### Finding a target band gap among crystals that contain cadmium

To find a crystal with a band gap of 2.90 eV, within 0.08 eV, candidates from a set of 12 crystals that contain cadmium are calculated one by one. The calculations use mBJ in VASP 6.6.1. All crystal structures in this set come from an earlier relaxation with r2SCAN. The search uses the mean atomic mass of each candidate, already known and given in this table.

```
candidate,mean atomic mass (u)
MnCdSe2 (Cm),81
CdCu4HgSi2O8 (Pm),47
CdZnS2 (P3m1),60
Ga2CdSe4 (I-4),81
Mg2Cd2TeSeS2 (Amm2),68
MgCdSe2 (R3m),74
Cd3TeSe2 (P3m1),104
HgCdTe2 (P3m1),142
In2CdSe4 (P-42m),94
CdAg2GeSe4 (I-42m),90
InCdAsS (R3m),84
Mg3Zn2CdO6 (Pm),34
```

Among crystals that contain cadmium, earlier results suggest that the band gap mostly falls as the mean atomic mass rises. The search uses this to choose the next candidate.

The search begins with HgCdTe2, which gives 0.61 eV.

That is below the target. The next candidate therefore has a lower mean atomic mass: MgCdSe2, at 74 u, which gives 2.55 eV.

Drawing a straight line through the last two points gives a mean atomic mass of roughly 62 u for the target, and the nearest remaining candidate, CdZnS2 (60 u), yields 2.62 eV.

Too low, so the next choice is CdCu4HgSi2O8, whose mean atomic mass is lower (47 u). The result is 0.00 eV.

Against the rule of thumb, the result moved away from the target with CdCu4HgSi2O8. The mean atomic mass does not account for everything, so the search goes on. To bring the result up, the search picks a crystal with a lower mean atomic mass: Mg3Zn2CdO6 (34 u). It gives 2.87 eV.

The search stops here, since this crystal is the one that was looked for.